The band gap of 13 crystals that contain tin is calculated one candidate at a time, with PBE in VASP 6.6.1, until one comes within 0.1 eV of 3.2 eV. The structures used here had been relaxed previously with a separate method, PBEsol. Known values of the mean atomic mass for all candidates are given in the table.

```
candidate,mean atomic mass (u)
Ca2TiSnO6 (P4/mmm),34.27
Rb2CdSnIBr5 (Pmmm),92.85
Ba2SnO4 (Pnma),65.34
BaCaSn2O6 (Pm),51.08
Na6WSnO8 (P2),35.53
SiSn2CO8 (Cmmm),33.79
HfTaSnC (P3m1),122.54
SiGeSn2 (P-4m2),84.53
BaSnO3 (R-3c),60.81
Sr2SnO4 (I4/mmm),51.14
Si3SnO8 (R3m),27.58
Sn2SeS (R-3m),87.11
CdSnH3F3 (Pmmm),36.39
```

Among crystals that contain tin, earlier calculations indicate that those with a higher mean atomic mass generally have a smaller band gap, and the selection was made on this basis.

The first calculation, for HfTaSnC, yields a band gap of 0.0 eV. The result lies below the target, so Sr2SnO4, whose mean atomic mass is lower at 51.14 u, is calculated next. It yields 2.9 eV. A linear estimate from the last two results places the target near a mean atomic mass of 43.75 u. The closest remaining candidate is BaCaSn2O6 (51.08 u), which gives 1.2 eV. Contrary to the rule of thumb, BaCaSn2O6 gives a value further from the target. The mean atomic mass is therefore not the sole factor, and the search goes on. Since the result is too low, Si3SnO8 is chosen next for its lower mean atomic mass of 27.58 u. Its calculated value is 3.2 eV. As the result lies within the tolerance, the search ended with this crystal.